# Finding the pressure at which H4C9N2O (C2/m) reaches a given minimum direct gap

We wish to determine the pressure for which H4C9N2O (C2/m) has a minimum direct gap of 2.57 eV, allowing a tolerance of 0.02 eV. Each trial is a calculation with HSE06+D3, carried out in VASP. Runs may be carried out at 0, 2, 4 and 6 GPa, and at no other settings.

We begin at 0 GPa, which yields 2.89 eV.

The first run was made at the extreme setting, and the value obtained is too high. Only settings on one side remain, so 2 GPa is taken next. It gives 2.70 eV.

A straight line through the last two runs reaches the target at about 3.4 GPa. The nearest available setting is 4 GPa, which gives 2.56 eV.

This value is close enough to 2.57 eV, and the search is complete after three runs.